Tuning the volume per atom of Ti3VO8 (C2/m) by biaxial strain in the (100) plane

Target: volume per atom of Ti3VO8 (C2/m) equal to 10.643 Å³, tolerance 0.010 Å³. Variable: biaxial strain in the (100) plane. Method: MACE-MPA-0. Program: MACE. Runs are available only at the following settings: -1.5, -0.75, 0, +0.75 and +1.5 %.

Starting at +1.5 %, the result is 10.756 Å³.
The current result is too high. It is known that stretching a crystal usually gives it more volume. Accordingly, 0 % is chosen next. Result: 10.644 Å³.
The search is terminated: the tolerance is satisfied after two runs.